The search covers 16 crystals that contain hafnium. Target: a bulk modulus of 159 GPa, within 9 GPa. Each run is one PBEsol calculation in VASP for one candidate. The table lists the volume per atom for each candidate. These values come from earlier calculations.

| candidate | structure | volume per atom (Å³) |
|---|---|---|
| ZrHfGe2O8 | I-4 | 10.30 |
| Hf2Ni3S2 | R-3m | 14.13 |
| Hf3Pt | Pm-3n | 18.91 |
| HfSiGe4N8 | R3m | 10.26 |
| ScHfB4 | Pmmm | 9.77 |
| ZrHfSeO3 | Pmm2 | 15.57 |
| HfSiSn2O8 | Cmm2 | 11.08 |
| HfTi2MoN4 | Pmm2 | 9.92 |
| HfRhAs | half-Heusler | 18.05 |
| HfSi3O8 | Immm | 9.04 |
| HfSi3C4 | Amm2 | 11.67 |
| ZrHf3N4 | P-6m2 | 11.45 |
| HfPd2 | I4/mmm | 16.41 |
| ZrHf | WC type | 22.01 |
| BaHfZn2 | P4/mmm | 22.57 |
| ZrHfN2 | P4/mmm | 11.56 |

Earlier results for crystals that contain hafnium show that a larger volume per atom mostly goes with a lower bulk modulus. This guides the choice. We start with ZrHf3N4. The result is 281 GPa. Too high. We move to a larger volume per atom and pick HfRhAs, whose volume per atom is 18.05 Å³. This gives 169 GPa. From a straight line through the two most recent points, a volume per atom of about 18.64 Å³ is expected to meet the target. Among those left, Hf3Pt (18.91 Å³) is nearest, and its result is 159 GPa. This crystal meets the target of 159 GPa. The search ends after three runs.